This section asks which pressure gives NiSb2O6 (P-31m) a volume per atom of 11.64 Å³, within 0.03 Å³, and answers it with PET-OMat-S calculations in UPET. Calculations can be done at 0, 1.5, 3, 4.5 and 6 GPa and at no other setting.

The search begins at 4.5 GPa, with a result of 11.51 Å³.

It is known that pressure lowers the volume per atom. With the current value too low, the search continues at 3 GPa, which yields 11.64 Å³.

The result lies close enough to 11.64 Å³, so the search stops after two runs.